Selecting from crystals that contain silicon by minimum direct gap

The task is to find, among 11 crystals that contain silicon, a crystal whose minimum direct gap is 3.270 eV to within 0.200 eV. Candidates are computed one by one with mBJ in VASP 6.6.1. The geometries used here come from an earlier relaxation with PBEsol. For each candidate the mean atomic mass is known in advance, as shown in the following table.

| candidate | mean atomic mass (u) |
|---|---|
| SiGeO4 (C2) | 27 |
| Li2Si2O5 (I4_1/a) | 17 |
| SnSiO4 (F-43m) | 35 |
| SiGeSn4O8 (P3m1) | 50 |
| K2Si2O5 (I4_1/a) | 24 |
| Zr2HfSiO8 (P-4m2) | 43 |
| ZnSi2GeO6 (R3) | 29 |
| ScAlSi2O7 (C2) | 22 |
| SiGe4 (Imma) | 64 |
| SiSnS4 (I-4) | 46 |
| ScGaSi2O7 (C2) | 26 |

Among crystals that contain silicon, a higher mean atomic mass has mostly gone together with a smaller minimum direct gap in earlier results, and we use this to choose.

We start with SiSnS4, whose minimum direct gap comes out as 2.977 eV.

That is too low, so next we take a crystal with a lower mean atomic mass: Zr2HfSiO8, whose mean atomic mass is 43 u. It gives 3.244 eV.

That matches 3.270 eV within the tolerance, so this crystal is the one sought, found after two runs.